In this example, the question is which of 12 crystals that contain aluminium has a density of 3.9 g/cm³, within 0.2 g/cm³. We calculate the density for one candidate at a time, using AM05 in VASP 6.6.1. Before starting, here is the mean atomic mass of each candidate, which is already known.

\begin{tabular}{lr}
\hline
candidate & mean atomic mass (u) \\
\hline
Nb6AlGa (Pm-3) & 81.8 \\
AlP2 (P6/mmm) & 29.6 \\
ZrAlCd2 (Heusler) & 85.8 \\
AlAgTe2 (I-42d) & 97.5 \\
TiAl (P4/mmm) & 37.4 \\
AlBiO3 (cubic perovskite) & 56.8 \\
Al3NiCuRu (Amm2) & 50.7 \\
AlCoAgPt (F-43m) & 97.2 \\
AlGa4P5 (I-4m2) & 46.1 \\
AlGa2N3 (P3m1) & 34.7 \\
Al3Co2Ru (P4/mmm) & 50.0 \\
TaAl2 (Cmmm) & 78.3 \\
\hline
\end{tabular}

For crystals that contain aluminium, earlier results show a common pattern: when the mean atomic mass is higher, the density is mostly higher as well. Let's use that to pick candidates.

First on the list is Nb6AlGa, which gives a density of 8.0 g/cm³. The value lies above the target. A crystal with a lower mean atomic mass is therefore next: TiAl, whose mean atomic mass is 37.4 u. It gives 3.9 g/cm³. That value is close enough to the target of 3.9 g/cm³, and this crystal is the one the search was after. It took two runs.